For Cu2O (Pn-3m), the aim is a minimum direct gap of 0.44 eV, within 0.01 eV. The question is what thickness of a film with (111) faces gets there, and PBEsol calculations in GPAW 26.7.0 answer it. The atoms sit where a prior relaxation with PBE placed them. Not every setting is open to calculation. Runs can be carried out at 5, 7.5, 10 and 12.4 Å only.

Starting at 10 Å, the calculation gives 0.51 eV.

This lies above the target. A second run at 5 Å is needed to find the direction, and it gives 0.73 eV.

The last step went the wrong way, so the next run is on the other side, at 12.4 Å. It gives 0.43 eV.

That meets the target within the tolerance, so no further runs are needed.